### Finding a crystal with a given density among crystals of space group Cmmm

To find which of 12 crystals of space group Cmmm reaches a density of 2.34 g/cm³ within 0.30 g/cm³, candidates are calculated in turn with PBE in VASP 6.6.1.

The table below gives the known mean atomic mass of every candidate.

| candidate | mean atomic mass (u) |
|---|---|
| Sc2AlP3 | 34.97 |
| PbTeS4 | 77.17 |
| ZrIn2S2 | 77.00 |
| TaC3 | 54.25 |
| SrAl2O2 | 34.72 |
| Br | 79.90 |
| SiF | 23.54 |
| KZrF4 | 34.39 |
| Be7S | 11.89 |
| Ge3SnO8 | 38.72 |
| OsH4 | 38.85 |
| TmI4 | 135.31 |

Previous work on crystals of space group Cmmm indicates that a higher mean atomic mass usually accompanies a higher density. This relation helps decide which candidate to try next.

Starting with PbTeS4, we obtain 4.75 g/cm³.

As the result exceeds the target, we turn to a crystal with a lower mean atomic mass, namely TaC3 (54.25 u), which yields 9.77 g/cm³.

The result for TaC3 moved away from the target, contrary to the rule of thumb, so the mean atomic mass is evidently not all that counts. The search continues. To bring the value down toward the target, we move to a lower mean atomic mass with SiF, whose mean atomic mass is 23.54 u. Its result is 2.30 g/cm³.

Its result matches the target of 2.34 g/cm³ within the tolerance, so the search stops after three runs with this crystal.